## Tuning the minimum direct gap of WMo3S8 (P-6m2) by biaxial strain in the (0001) plane

The aim is to find the biaxial strain in the (0001) plane that gives WMo3S8 (P-6m2) a minimum direct gap of 1.64 eV, to within 0.01 eV. Runs with optB88-vdW in CP2K 2026.2 settle the question. The structures used here come from an earlier relaxation with PBE+D3(BJ). Runs are available only at the following settings: -1, -0.5, 0, +0.5 and +1 %.

The first calculation is done at 0 % and comes out at 1.58 eV.

Since the result lies below the target and one run says nothing about the trend, a second run is made at -1 %. It yields 1.70 eV.

A linear estimate based on the last two runs suggests -0.50 %. Since -0.5 % is the nearest setting available, that is where the next run goes. It gives 1.64 eV.

This is close enough to 1.64 eV, so no further runs are needed.